**Adjusting share of Ge replaced by Sb to reach a target lattice parameter a in SiGe (C2/m)**

At which share of Ge replaced by Sb does the lattice parameter a of SiGe (C2/m) reach 17.1107 Å, within 0.0100 Å? Calculations with PBEsol in GPAW 26.7.0 answer the question. Calculations are available only at 0, 5.56, 8.33 and 16.67 %.

A first run at 8.33 % yields 17.2106 Å. The result lies above the target. Since one run cannot show the direction, a second one is made at 5.56 %. It yields 17.1796 Å. That moved toward the target without reaching it. The next run goes further, to 0 %, and gives 17.1093 Å. Since the value is now within the tolerance, no further runs are needed. The search took three runs in all.